Calculations with PBE in VASP were run to find the share of N replaced by P that brought the Young's modulus of YN (rock salt) to 153.35 GPa within 4.00 GPa. Only the settings 0, 25, 50, 75 and 100 % were available for runs.

The starting point was 50 %. The result was 187.37 GPa. The first value was above the target. A probe at 100 % was made next and yielded 143.81 GPa. A run at 75 %, between 50 % and 100 %, was made next because the target lay between their results. It gave 161.66 GPa. The search was closed with no setting inside the tolerance. Results for 75 % and 100 %, which were neighbours in the available set, lay on either side of 153.35 GPa. 75 % gave the closer value, 161.66 GPa. A straight-line fit between them reached the target at approximately 87 %.